# Finding the pressure that gives Hg3SeS2 (P3m1) a chosen lattice parameter c

The aim here is to find the pressure that gives Hg3SeS2 (P3m1) a lattice parameter c of 10.49 Å, within 0.03 Å. All runs use PBE, in VASP 6.6.1. Runs are available only at 0, 2, 4 and 6 GPa.

Starting at 0 GPa, the value is 10.57 Å. The result so far is too high. Since pressure usually shortens the lattice parameters, the next setting is 4 GPa. It gives 10.33 Å. A linear estimate from the last two runs puts the target near 1.3 GPa. The closest available setting is 2 GPa, which gives 10.44 Å. The settings 0 GPa and 2 GPa are neighbours. The target of 10.49 Å lies between their results. Neither result is within the tolerance. The closest is 2 GPa, with 10.44 Å. A straight line between the two results reaches the target at about 1.2 GPa.